This workflow searches 10 crystals of space group Pmm2 for a mean nearest-neighbour distance of 2.4180 Å, accepting results within 0.0400 Å. Each candidate is calculated in turn with PBEsol in VASP. The candidates, with their known values of mean atomic mass, are as follows.

```
candidate   mean atomic mass (u)
LuYGa2In4                    108
Mg3AsP                        36
SnPb3Se4                     132
KHf2BiO6                      70
ScAl2InSb4                    88
AlBAsN                        32
Zr2HfGeO8                     47
MnFeCoNi                      57
AlGa3SbN3                     50
TiNbAl2Co4                    54
```

The search draws on a trend seen in earlier results for crystals of space group Pmm2, where a higher mean atomic mass mostly comes with a larger mean nearest-neighbour distance.

The first candidate is LuYGa2In4, with a calculated mean nearest-neighbour distance of 3.0855 Å. Since the value is too high, MnFeCoNi is tried next because of its lower mean atomic mass of 57 u. Its result is 2.4419 Å. That matches the target within the tolerance, and the search stops.